Calculations with MS2 in VASP are used to find the biaxial strain in the (001) plane at which Si7Sn (P-43m) attains a volume per atom of 21.71 Å³, to within 0.03 Å³. Runs can be carried out at -1, -0.5, 0, +0.5 and +1 %, and at no other setting.

The first run, at 0 %, gives 21.60 Å³. Physical reasoning fixes the next step. The present value is too low, and stretching a crystal usually gives it more volume, so the search continues with +0.5 %, giving 21.73 Å³. This is within the tolerance, and the search ends after two runs.